For WTeS (P-6m2), I look for the strain along [11-20] under uniaxial stress that brings the volume per atom to 20.99 Å³, with a tolerance of 0.02 Å³. Each run is a PBE+D3(BJ) calculation in VASP. The settings at which I am able to carry out runs are 0, +1.2, +2.4 and +3.6 %.

I start with a run at 0 % and obtain 20.54 Å³. My result is too low at this point. Since stretching a crystal usually gives it more volume, the next setting should be +2.4 %. It gives 20.85 Å³. Fitting a straight line through the two latest runs, I estimate +3.5 %. At +3.6 %, the closest setting available, the value is 21.00 Å³. The result is close enough to the target, so I end the search after three runs.